A crystal with a set longitudinal speed of sound, sought among crystals that contain selenium

Which of 12 crystals that contain selenium has a longitudinal speed of sound of 3.418 km/s, to within 0.070 km/s? To answer this, the longitudinal speed of sound is calculated for one candidate at a time, with PET-OMat-S in UPET. As a guide, the table below shows the mean atomic mass of each candidate, known beforehand.

| candidate | mean atomic mass (u) |
|---|---|
| CdCuSe2 (R3m) | 83.5 |
| InAgSe2 (Pmn2_1) | 95.2 |
| Ba2Sr2TeSe3 (P4mm) | 101.8 |
| CdSe (rock salt) | 95.7 |
| Na6SeS2 (I4/mmm) | 31.2 |
| ScZnAsSe (R3m) | 66.1 |
| CdSnTeSe (P3m1) | 109.4 |
| Ag2Bi2SeS3 (R-3m) | 101.1 |
| GaIn3Hg2Se8 (C2) | 103.4 |
| Mg3Se2S (I-4m2) | 43.8 |
| Hg7Te5Se2 (R3m) | 157.1 |
| MgZnSe2 (I-42d) | 61.9 |

Within crystals that contain selenium, earlier calculations suggest that a higher mean atomic mass usually comes with a lower longitudinal speed of sound. That tendency guides which candidate is tried next.

Starting with InAgSe2, we obtain a longitudinal speed of sound of 3.253 km/s.

As the result lies below the target, the next choice is CdCuSe2, with a lower mean atomic mass of 83.5 u. It gives 3.443 km/s.

Since this agrees with 3.418 km/s, the crystal sought has been found, after two runs.